Calculations with GFN1-xTB in tblite are used to find the biaxial strain in the (11-20) plane at which the maximum zone-centre phonon frequency without LO shift of GaIn3AsN3 (P3m1) equals 443.3 cm⁻¹ to within 0.9 cm⁻¹. Only the settings -1, 0, +1 and +2 % were available for the runs.

Starting at +2 %, the calculation gives 437.9 cm⁻¹.

Because the opening run already used the outermost setting and came out too low, the search could move in one direction only. The next run used +1 %, with the result 443.3 cm⁻¹. With this value inside the tolerance, the search is complete after two runs.